### Tuning the mean nearest-neighbour distance of HfNbAlC (P-3m1) through the thickness of a film with (10-10) faces

At which thickness of a film with (10-10) faces does HfNbAlC (P-3m1) attain a mean nearest-neighbour distance of 2.3349 Å within 0.0020 Å? I address this question with PBE in the unnamed plane-wave code. Calculations were feasible at 5.5, 8.3, 11.1 and 13.9 Å and at no other setting.

A first calculation at 5.5 Å results in 2.3184 Å.
I began at an extreme of the setting range and obtained a value below the target. That left settings on one side only, and I continued with 8.3 Å, which yielded 2.3349 Å.
This is close enough to 2.3349 Å to meet the tolerance, and I stopped there.